## Tuning the volume per atom of AlCo (CsCl type) through the biaxial strain in the (111) plane

In this section I look for the biaxial strain in the (111) plane that brings the volume per atom of AlCo (CsCl type) to 11.51 Å³, within 0.02 Å³, with calculations done in VASP at the PBEsol level. Only the settings 0, +0.75, +1.5 and +2.25 % were available for the runs.

At +0.75 %, the first calculation gives 11.38 Å³.

Physics gives a clear hint here: stretching a crystal usually gives it more volume. With the value too low, the next setting to try was +1.5 %, and it produced 11.51 Å³. Since this result lies within the tolerance, the search was complete after two runs.